## Finding the pressure that gives Fe2PdPt (Cmmm) a chosen lattice parameter c

For Fe2PdPt (Cmmm), the lattice parameter c depends on the pressure. The search seeks a lattice parameter c of 2.6705 Å, within 0.0020 Å. The calculations use GPAW 26.7.0 with PBEsol. Runs can be made at 0, 2, 4, 6 and 8 GPa only.

The search starts at 0 GPa. This gives 2.6801 Å. So far the value was too high. The search moved to 2 GPa because pressure usually shortens the lattice parameters. This run gave 2.6714 Å. The value is within the tolerance of the target, so the search stopped.